The question here is at which pressure the lattice parameter a of Ba2SrTi3O9 (Cmmm) reaches 5.570 Å, within 0.007 Å. We'll answer it with PBE calculations in VASP. We can only run it at 0, 4, 8, 12 and 16 GPa, so those are the settings to pick from.

Our first run is at 0 GPa, and it comes out at 5.653 Å.

We know that pressure usually shortens the lattice parameters. With the current value too high, the sensible next step is 8 GPa, and that gives 5.571 Å. That's within the tolerance of the target, so we can stop here.